Using PBEsol in FLEUR, we calculate the effective hole mass of 9 crystals with the zinc-blende structure one at a time until one lies within 0.020 mₑ of 0.277 mₑ. The crystal structures were relaxed with r2SCAN before these calculations. Previous calculations provide the minimum direct gap of each candidate. The table lists them.

```
candidate  minimum direct gap (eV)
CdTe                           0.6
BAs                            3.2
SiSn                           0.6
BN                             8.8
GaAs                           0.4
AlAs                           1.9
SiC                            4.5
SiGe                           1.6
BeTe                           3.6
```

Earlier results for crystals with the zinc-blende structure show that those with a larger minimum direct gap mostly have a larger effective hole mass. This guides the choice of the next candidate.

The search begins with GaAs, which gives 0.062 mₑ.

The value is too low. BeTe, with a larger minimum direct gap of 3.6 eV, comes next and gives 0.278 mₑ.

The search ends with this crystal, which meets the target after two runs.